We search 14 crystals that contain phosphorus for a density of 4.47 g/cm³, within 0.09 g/cm³. One candidate is calculated at a time, with PET-OMAD-S in UPET. For all candidates, the mean atomic mass is known in advance:

```
candidate            mean atomic mass (u)
Ga2In3P5 (I-4m2)                    63.88
Al2In2SbAs2P (Amm2)                 73.27
AlIn2As2P (I-4m2)                   72.91
Al4Sb3P (Cm)                        63.02
Cd2SiSnP4 (I-4)                     61.94
In4SbAsP2 (I-42m)                   89.74
In2PN (Cm)                          68.66
CuSnP2 (I-42d)                      61.05
GaIn2Sb2P (I-4m2)                   95.64
SnPbPCl (P2/m)                      98.08
Al2GaAsP2 (Imm2)                    43.43
Al2Ga2P3N (Cm)                      37.54
KBaInP2 (P-4m2)                     70.64
AlGa2In2P5 (Cm)                     55.09
```

For crystals that contain phosphorus, earlier results link the two properties. Those with a higher mean atomic mass mostly have a higher density. The next candidate is chosen on this basis.

First we calculate AlGa2In2P5. The density is 4.13 g/cm³. The result is below the target. Next is Cd2SiSnP4, whose mean atomic mass is higher, at 61.94 u. It gives 4.49 g/cm³. The search is complete. This is the crystal it was looking for.